To identify which of 9 crystals of three elements reaches an effective hole mass of 1.12 mₑ within 0.03 mₑ, the effective hole mass is calculated candidate by candidate with PBEsol as implemented in VASP 6.6.1.

For each candidate, the band gap obtained in earlier calculations is given in the table below.

| candidate | structure | band gap (eV) |
|---|---|---|
| HfPbO3 | I4/m | 2.3 |
| Ca2PBr | R-3m | 1.4 |
| Al8As7P | Pmm2 | 1.3 |
| Mg3Zn2O5 | Immm | 2.6 |
| Cu4ICl3 | P-43m | 0.6 |
| Mg8Te7Se | Pmm2 | 2.1 |
| Cd3SeS2 | R3 | 0.8 |
| AlIn2As3 | Cm | 0.3 |
| AlGa3P4 | Amm2 | 1.4 |

For crystals of three elements, it is known from earlier results that the effective hole mass is mostly larger where the band gap is larger. This relation served as a guide in the search.

For Mg8Te7Se, the first crystal calculated, the effective hole mass comes out as 0.42 mₑ. The result lies below the target. Accordingly, Mg3Zn2O5, whose band gap of 2.6 eV is larger, is calculated next and gives 1.50 mₑ. The last two results, joined by a straight line, indicate a band gap of approximately 2.4 eV. The candidate closest to this, HfPbO3 (2.3 eV), gives 1.11 mₑ. The target of 1.12 mₑ is reached within the tolerance, and the search was completed after three runs with this crystal.